Which of 13 point defects in crystals that contain arsenic has a change in volume per atom of -0.7 %, within 0.1 %? The change in volume per atom is calculated with PET-OMat-S in UPET, one candidate at a time.

From earlier calculations, the candidates have the following values of distance to the site's neighbours:

| candidate | crystal structure | defect | mean distance to neighbours (Å) |
|---|---|---|---|
| RuSbAs | Pmn2_1 | Ge-doped, −1% biaxial strain in the (010) plane, cell of 24 atoms | 2.5609 |
| Ir2SbAsS2 | P2_1 | Te-doped, cell of 24 atoms | 2.5571 |
| Al3In3SbAs3P2 | P31m | Sn-doped, cell of 36 atoms | 2.6993 |
| Al6AsP5 | Cm | S-doped, cell of 36 atoms | 2.4575 |
| B6AsP5 | Cm | Si-doped, cell of 36 atoms | 2.0173 |
| Al5Ga2Sb2As5 | R3m | Zn-doped, cell of 42 atoms | 2.5483 |
| TaNbAs2 | Imm2 | 11.1% Ti, +0.5% biaxial strain in the (001) plane | 2.6064 |
| Al2Ga5As6P | R3m | Zn-doped, cell of 42 atoms | 2.4628 |
| Ga5Sb2AsP2 | R3m | 20% Zn | 2.5949 |
| Na3AsS4 | I-43m | Si-doped, cell of 32 atoms | 2.1508 |
| In4Sb3As | P3m1 | Sn-doped, cell of 32 atoms | 2.8406 |
| Ga3SbAsP | P3m1 | Te-doped, cell of 24 atoms | 2.7223 |
| Al5GaAs6 | P3m1 | In-doped, cell of 48 atoms | 2.6143 |

Earlier results for point defects in crystals that contain arsenic show that those with a larger distance to the site's neighbours mostly have a larger change in volume per atom. This guides the choice among the candidates.

The first candidate is Sn-doped In4Sb3As, with a change in volume per atom of 0.5 %.

The result is too high. A crystal with a smaller distance to the site's neighbours follows, Zn-doped Al5Ga2Sb2As5 at 2.5483 Å, and gives -0.1 %.

To lower the result, a crystal with a smaller distance to the site's neighbours is taken: Zn-doped Al2Ga5As6P (2.4628 Å). Its result is -0.1 %.

The value is too high. With a smaller distance to the site's neighbours of 2.1508 Å, Si-doped Na3AsS4 is next and gives -0.7 %.

Its result meets the target of -0.7 % within the tolerance, and the search among the crystals ends.